Calculations with PBE+D3(BJ) in VASP are run on one candidate at a time to find which of 15 crystals of space group R3m has a volume per atom of 22.3 Å³, within 0.7 Å³. Each candidate's mean atomic mass is known in advance:

| candidate | mean atomic mass (u) |
|---|---|
| GaInSe3 | 84.3 |
| Hg2PI | 139.8 |
| LiGaNCl | 31.5 |
| NaLuH2F2 | 39.7 |
| Sb2Te2Se | 115.5 |
| LiInPCl | 47.0 |
| InAgNF | 63.9 |
| NbSbBr | 98.2 |
| GaSbTe3 | 114.9 |
| NiICl | 73.7 |
| Bi2Sb2Te3S3 | 114.0 |
| LaAlO3 | 42.8 |
| ZnCdAsCl | 72.0 |
| Mg2AsBr | 50.9 |
| GaAuTeS | 106.6 |

The choice is guided by earlier results for crystals of space group R3m: where the mean atomic mass is higher, the volume per atom is mostly larger too. A first calculation, for GaSbTe3, gives 28.6 Å³. The last result is too high, so a crystal with a lower mean atomic mass comes next: GaInSe3, at 84.3 u. It gives 25.4 Å³. A straight line through the last two results puts the target at a mean atomic mass of about 54.7 u. Of those left, Mg2AsBr comes nearest (50.9 u) and gives 27.9 Å³. The rule of thumb fails for Mg2AsBr, whose result lies further from the target. The mean atomic mass is not the only factor. The search goes on. As the value is above the target, LiGaNCl is chosen next for its lower mean atomic mass of 31.5 u. It yields 13.2 Å³. The straight line through the two latest results meets the target at a mean atomic mass near 43.5 u. The next candidate, LaAlO3 (42.8 u), returns 13.5 Å³. Below target. Next is LiInPCl, whose mean atomic mass is higher, at 47.0 u. It returns 22.2 Å³. The search ends with this crystal, which meets the target after six runs.